To find a crystal among 10 crystals of two elements with a mean nearest-neighbour distance of 2.7585 Å (within 0.0200 Å), candidates were calculated one after another at the r2SCAN+rVV10+SOC level using the unnamed code. The mean atomic mass of each candidate, which was already known, is listed in the following table.

| candidate | structure | mean atomic mass (u) |
|---|---|---|
| WTe2 | Pmn2_1 | 146 |
| WSe2 | P6_3/mmc | 114 |
| PtSi | Pnma | 112 |
| SiGe | Iba2 | 50 |
| CuAu3 | Pmm2 | 164 |
| Si3Ge | P3m1 | 39 |
| Si3Sn | P3m1 | 51 |
| InI | Cmcm | 121 |
| Ta2O5 | C2/c | 63 |
| InN | wurtzite | 64 |

Since earlier results for crystals of two elements show that a higher mean atomic mass mostly goes with a larger mean nearest-neighbour distance, the candidates are chosen with this in mind.

We began with Ta2O5, whose mean nearest-neighbour distance comes out as 1.8896 Å. Since the result falls short of the target, we moved to a higher mean atomic mass and calculated WTe2 (146 u), obtaining 2.7449 Å. This crystal is therefore the one that was looked for, and the search ends after two runs.